Among 10 point defects in crystals that contain gallium, the search is for a crystal with a defect formation energy of 2.387 eV, allowing 0.090 eV. Each candidate's defect formation energy is computed in turn with PBEsol in GPAW. The table below lists the candidates together with their outward shift of the neighbours, as obtained in earlier calculations.

```
candidate,crystal structure,defect,mean outward shift of neighbours (Å)
Ga3Sb2As,Imm2,"As-on-Ga antisite (next to 2 As and 2 Sb), cell of 30 atoms",0.1
Ga3AlAs4,Pmm2,"Al-on-Ga antisite (site 2 of 2), cell of 32 atoms",0.0
AlGa5Sb2As4,Cm,"As vacancy (site 2 of 4), cell of 23 atoms",-0.2
ScTaGa2Pt2,Pmc2_1,"Ga-on-Sc antisite, cell of 24 atoms",0.0
Nb3Ga2,P4/mbm,"Nb vacancy (6-fold site), cell of 29 atoms",-0.2
AlGaInAs3,P3m1,"Ga-on-Al antisite, cell of 24 atoms",0.0
Ti2Ga,P6_3/mmc,"Ti vacancy (14-fold site), cell of 35 atoms",0.0
LiGaS2,P3m1,"Li-on-Ga antisite, cell of 36 atoms",0.1
CaGaGe,P6_3/mmc,"Ge-on-Ga antisite, cell of 36 atoms",0.1
Ga3Bi2As,Imm2,"Ga-on-As antisite, cell of 30 atoms",0.0
```

Previous results for point defects in crystals that contain gallium reveal that the outward shift of the neighbours and the defect formation energy tend to move in opposite directions, those with a larger outward shift of the neighbours mostly having a lower defect formation energy. This helps to narrow the search.

1. For the Li-on-Ga antisite in LiGaS2, the first crystal examined, the result is 0.774 eV.
2. Since the value is too low, the next candidate should have a smaller outward shift of the neighbours. The Al-on-Ga antisite in Ga3AlAs4, with 0.0 Å, gives -0.232 eV.
3. Here the rule of thumb fails: the Al-on-Ga antisite in Ga3AlAs4 moves the result away from the target, showing that the outward shift of the neighbours does not tell the whole story. The search carries on. With the value below the target, the As vacancy in AlGa5Sb2As4 is chosen for its smaller outward shift of the neighbours of -0.2 Å. Its result is 2.368 eV.

This crystal is therefore the one sought, and the search ends here.